Density of ZnAu (CsCl type) as a function of pressure

The aim is to find the pressure at which ZnAu (CsCl type) has a density of 15.76 g/cm³, within 0.05 g/cm³. Method: LDA in SIESTA 5.4.2. The search is limited to 0, 5, 10 and 15 GPa, as runs at other settings are not possible.

A run at 5 GPa yields 15.08 g/cm³. So far the result is too low. Because pressure raises the density, the search moves to 15 GPa, which gives 15.77 g/cm³. Close enough to the target. Search finished after two runs.